Which of the 12 crystals of space group I4/mmm has a formation energy of -2.0268 eV/atom, to within 0.1000 eV/atom? Calculations with LDA in SIESTA answer this, taking one candidate at a time.

Known mean nearest-neighbour distance of the candidates (earlier calculations):

| candidate | mean nearest-neighbour distance (Å) |
|---|---|
| NbGa3 | 2.6503 |
| Ba3Sn2O7 | 2.2173 |
| HfNb2O6 | 2.1388 |
| MgN2 | 1.5650 |
| Ba3SnO4 | 2.3684 |
| V2Al | 2.5294 |
| Sn4PbTe5 | 3.1305 |
| ZnBi2 | 3.0016 |
| HfTi2O6 | 2.0829 |
| TlCu2S2 | 2.4952 |
| Sr2CrO4 | 2.0529 |
| HgSe | 2.7664 |

For crystals of space group I4/mmm, earlier results indicate that the formation energy is mostly higher where the mean nearest-neighbour distance is larger. The search uses this as a guide.

Starting with ZnBi2, the calculated formation energy is 0.2201 eV/atom. The value is above the target, which calls for a smaller mean nearest-neighbour distance. Ba3SnO4, at 2.3684 Å, gives -2.4804 eV/atom. A straight line through the last two results puts the target at a mean nearest-neighbour distance of about 2.4748 Å. Of the crystals left, TlCu2S2 comes nearest, with 2.4952 Å, and gives -0.3407 eV/atom. The search ends without a result. From the results so far and the rule that guided the search, the wanted crystal should have a mean nearest-neighbour distance between 2.3684 Å and 2.4952 Å. No untried candidate lies in this range. The closest result is that of Ba3SnO4, -2.4804 eV/atom.